### Searching crystals of space group C2/m that contain oxygen for a wanted value of minimum direct gap

The target was a minimum direct gap of 5.689 eV, with a tolerance of 0.100 eV, and the candidates were 10 crystals of space group C2/m that contain oxygen. Each run used HSE06 in VASP 6.6.1 and covered a single candidate.

Before the search, we gathered the mean nearest-neighbour distance of each candidate from earlier calculations:

```json
[
  {"candidate": "LaScAu2O4", "mean nearest-neighbour distance (Å)": 2.07},
  {"candidate": "LaAlCu2O4", "mean nearest-neighbour distance (Å)": 1.90},
  {"candidate": "Mg2SiGeO6", "mean nearest-neighbour distance (Å)": 1.87},
  {"candidate": "Mg2TiGeO6", "mean nearest-neighbour distance (Å)": 1.94},
  {"candidate": "Ta2O5", "mean nearest-neighbour distance (Å)": 1.87},
  {"candidate": "ZrHf2TiO8", "mean nearest-neighbour distance (Å)": 2.01},
  {"candidate": "AlWO4", "mean nearest-neighbour distance (Å)": 1.90},
  {"candidate": "KTlO", "mean nearest-neighbour distance (Å)": 2.45},
  {"candidate": "LaInAu2O4", "mean nearest-neighbour distance (Å)": 2.08},
  {"candidate": "LaGaAu2O4", "mean nearest-neighbour distance (Å)": 2.02}
]
```

Among crystals of space group C2/m that contain oxygen, earlier results showed that the minimum direct gap was mostly smaller where the mean nearest-neighbour distance was larger. The search followed this trend.

1. A first run was made for LaAlCu2O4, giving 2.809 eV.
2. The value lay below the target, so the search moved to a smaller mean nearest-neighbour distance. For Mg2SiGeO6, with 1.87 Å, the calculation gave 5.736 eV.

The result was within the tolerance of the target, which identified this crystal as the one sought.